Which of 11 crystals that contain lutetium reaches a density of 11.3 g/cm³ within 0.3 g/cm³? I address this with optB88-vdW calculations in CP2K, one candidate after another.

For guidance, the table below gives the known mean atomic mass of each candidate.

```
candidate	mean atomic mass (u)
Lu2YN3 (Immm)	80
LuYF6 (Fm-3m)	47
CsLuCdS3 (Cmcm)	86
Lu2Si2O7 (C2/m)	47
CsLuCdTe3 (Cmcm)	134
Lu3InN (Pm-3m)	131
LuPtSb (half-Heusler)	164
LuTlS2 (R-3m)	111
LuGaO3 (R3)	59
LaLuNb2S8 (I-4)	63
Lu2S3 (R-3c)	89
```

Among crystals that contain lutetium, a higher mean atomic mass has mostly gone with a higher density in earlier results, and I rely on this to choose among the candidates.

LaLuNb2S8 is calculated first and gives 4.4 g/cm³.

The value lies below the target, so I select LuPtSb, with a higher mean atomic mass of 164 u. I find 11.5 g/cm³.

The value agrees with 11.3 g/cm³ within the tolerance, so this crystal is the answer to the search.